Finding the biaxial strain in the (001) plane at which BaAl4 (I4/mmm) reaches a set volume per atom

For BaAl4 (I4/mmm), find the biaxial strain in the (001) plane at which the volume per atom comes to 22.68 Å³ within 0.04 Å³. Each run is a calculation with PET-OMAD-S in UPET. Only the following settings are available: -1.5, -0.75, 0, +0.75 and +1.5 %.

The first run, at 0 %, gives 22.94 Å³.

Here the value is too high. It is known that stretching a crystal usually gives it more volume, so -1.5 % is chosen next. The run gives 22.49 Å³.

Drawing a straight line through the last two results puts the target at about -0.87 %, so -0.75 % is run next and gives 22.71 Å³.

That result is close enough to the target of 22.68 Å³, and the search stops after three runs.